**The work function of ZrNbC2 (R-3m) as a function of thickness of a film with (11-20) faces**

The goal is a work function of 3.674 eV for ZrNbC2 (R-3m), within 0.010 eV. We vary the thickness of a film with (11-20) faces and calculate with PBE in Quantum ESPRESSO. Calculations are available only at 4.9, 6.5, 8.1 and 9.7 Å.

A first run at 8.1 Å yields 3.494 eV. This falls short of the target. A single run gives no direction. At 6.5 Å, the result is 3.539 eV. The change was in the right direction but too small. We go further, to 4.9 Å, and obtain 3.676 eV. This value is close enough to 3.674 eV. The search is complete after three runs.